**Search of crystals of space group Pmm2 that contain phosphorus for a target band gap**

Which of 8 crystals of space group Pmm2 that contain phosphorus has a band gap of 1.54 eV within 0.06 eV? Candidates are calculated one at a time with PBE0 in VASP. The crystal structures were relaxed beforehand with a different method, PBE.

Known mean atomic mass for all candidates:

| candidate | mean atomic mass (u) |
|---|---|
| Al4SbAsP2 | 46 |
| Al5GaAsP5 | 36 |
| Al2In2SbAsP2 | 68 |
| SrPbPI | 113 |
| GaInAsP | 73 |
| Al4As3P | 45 |
| BaPbPI | 126 |
| Al5GaP6 | 33 |

For crystals of space group Pmm2 that contain phosphorus, earlier results show that those with a higher mean atomic mass mostly have a smaller band gap. The next candidate is chosen on this basis.

First run: SrPbPI, giving 1.30 eV.

The last value is too low. Moving to a lower mean atomic mass, the next candidate is GaInAsP, with 73 u. It gives 1.54 eV.

This crystal meets the target of 1.54 eV within tolerance. The search ends after two runs.